Finding a target Young's modulus among crystals that contain calcium

We look for a Young's modulus of 42.5 GPa, within 5.0 GPa, among 11 crystals that contain calcium. Each candidate is calculated separately. The method is MACE-MPA-0, the program MACE 0.3.16.

Below is the formation energy of each candidate, as found in earlier calculations.

```
candidate,structure,formation energy (eV/atom)
CaYMg4,F-43m,-0.0796
CaZnPt3O8,R3m,-1.2063
Ca2YInSe5,Cmc2_1,-1.5239
CaMgTi4O8,Amm2,-3.0186
SrCaC2O6,R-3,-2.4517
CaLaPO,R-3m,-2.1390
CaSc2ZrO6,P2_1/c,-3.3547
CaAg4As2,R-3m,-0.2948
CaZn2CdO4,Amm2,-1.7744
Ba2CaTi3O9,Cmm2,-3.2285
BaCaTi2O6,Cmcm,-3.2158
```

For crystals that contain calcium, earlier results link formation energy and Young's modulus. Where the formation energy is higher, the Young's modulus is mostly lower. This helps us pick candidates.

Our first choice is Ba2CaTi3O9. The calculated Young's modulus is 116.7 GPa.

The value is above the target. Next comes CaZn2CdO4, whose formation energy is higher at −1.7744 eV/atom. The result is 57.0 GPa.

Linear estimate puts the formation energy at about −1.4212 eV/atom, so Ca2YInSe5 (−1.5239 eV/atom) is next. It gives 45.5 GPa.

The result is close enough to 42.5 GPa, and the search stops here.